For W (bcc), we look for the biaxial strain in the (001) plane that brings the mean nearest-neighbour distance to 2.718 Å, to within 0.002 Å, using PBE calculations in VASP 6.6.1. The available settings are limited to -4.5, -3, -1.5 and 0 %.

At 0 %, the first result is 2.758 Å.

The value so far is too high. Since stretching a crystal usually moves its atoms apart, the next run uses -3 %, which gives 2.727 Å.

Drawing a straight line through the last two results puts the target near -3.9 %. We run the nearest available setting, -4.5 %, and get 2.717 Å.

This is close enough to 2.718 Å, and the search ends.